Screening of crystals of four elements for a target degree of spin polarisation near the Fermi level

The objective was a degree of spin polarisation near the Fermi level of 57.22 %, within 3.00 %, from one of 11 crystals of four elements. Candidates were calculated one after another in VASP with r2SCAN+rVV10. The structures were not relaxed in these runs. They had been relaxed earlier with PBEsol.

The candidates and their known mean atomic mass were as follows.

```
candidate    structure  mean atomic mass (u)
Co3Ni2IrRu2       Pmmm                 86.07
La2CrNiO6          R-3                 48.45
TiNbPb2O6       P4/mmm                 65.12
MnAlAgPt         F-43m                 96.22
FeCo2Ni4Pt       P-4m2                 75.45
Ba2FeWO6         Fm-3m                 61.03
Cs2LiMnF6        Fm-3m                 44.17
Co3RuSi3Ge          R3                 54.34
SrMnCO2         P4/mmm                 37.31
Ba2CuTeO6       I4/mmm                 56.18
Mn4AlPd2Bi          Cm                 83.57
```

Among crystals of four elements, earlier data showed mean atomic mass and degree of spin polarisation near the Fermi level mostly moving in opposite directions: a higher mean atomic mass usually meant a lower degree of spin polarisation near the Fermi level. Candidates were picked accordingly.

Run one was done for Co3Ni2IrRu2 and gave 12.21 %. Since the value fell short of the target, Ba2FeWO6 was chosen for its lower mean atomic mass of 61.03 u. The result was 100.00 %. By linear estimate, the target corresponded to a mean atomic mass of about 73.23 u. FeCo2Ni4Pt was the closest remaining match at 75.45 u and gave 60.18 %. This crystal satisfied the criterion, and the search was closed.